**Finding the biaxial strain in the (0001) plane at which CsPt2Se3 (R-3m) reaches the wanted minimum direct gap**

At what biaxial strain in the (0001) plane does the minimum direct gap of CsPt2Se3 (R-3m) come to 1.003 eV, within 0.004 eV? The runs below, done with PBE in CP2K 2026.2, answer this. Keep in mind that we can run it at -0.5, 0, +0.5 and +1 %, and at no other setting.

Starting at 0 %, the result was 1.027 eV. This is above the target, but a single run doesn't show which way to move. A second run at +1 % gave 0.970 eV.

A straight line through the last two runs reaches the target at about +0.42 %. The nearest setting available is +0.5 %, which gave 1.001 eV. This result is close enough to 1.003 eV, so no further runs are needed. The search took three runs in total.

The runs described so far are listed below in the order they were made.

| strain (%) | minimum direct gap (eV) |
|---|---|
| 0 | 1.027 |
| 1 | 0.970 |
| 0.5 | 1.001 |